At which biaxial strain in the (10-10) plane does the density of Ni3Au3Sn2 (R-3m) reach 12.297 g/cm³, within 0.010 g/cm³? Calculations with MACE-MPA-0 in MACE 0.3.16 are used to answer this. Calculations are available at 0, +1, +2 and +3 % and at no other settings.

The first run, at 0 %, gives 12.377 g/cm³. So far the result is too high. It is known that stretching a crystal usually lowers its density, and this points the search toward +1 %. The value there is 12.291 g/cm³. That is close enough to the target of 12.297 g/cm³, so no further run is needed. An interpolation between the runs places the exact value of 12.297 g/cm³ at about +0.93 %.